# The transverse speed of sound of crystals of two elements and the search for a wanted value

Which of 15 crystals of two elements has a transverse speed of sound of 5.1 km/s, within 0.2 km/s? To answer this, SevenNet-l3i5 calculations are run in SevenNet 0.13.0 on one candidate after another. The known values of the mean atomic mass for the candidates are collected in the following table.

```
candidate    structure  mean atomic mass (u)
Co2O3             R-3c                 33.17
MoN           wurtzite                 54.98
ZrO2          fluorite                 41.07
SnTe2            Fd-3m                124.64
ZrCo3       Cu3Au type                 67.01
Co5Ir             C2/m                 81.15
MnFe6             C2/m                 55.72
Si11Ge3            R3m                 37.63
SiGe9             Imm2                 68.18
TiN          rock salt                 30.94
CoSn         CsCl type                 88.82
LuAu         CsCl type                185.97
AlN        zinc blende                 20.49
Si11Ge            P3m1                 31.80
ZnO          rock salt                 40.69
```

The choice was guided by a trend seen in earlier results for crystals of two elements, namely that a higher mean atomic mass mostly comes with a lower transverse speed of sound.

1. As a starting point, Si11Ge is calculated, giving a transverse speed of sound of 4.3 km/s.
2. The value falls short of the target, and the search therefore moves to a lower mean atomic mass. For AlN, with a mean atomic mass of 20.49 u, the result is 5.9 km/s.
3. The last two results define a straight line that reaches the target at a mean atomic mass of about 26.15 u. Of the candidates not yet calculated, TiN (30.94 u) is closest, and its result is 5.1 km/s.

This crystal therefore meets the target of 5.1 km/s, and no further candidates need to be examined.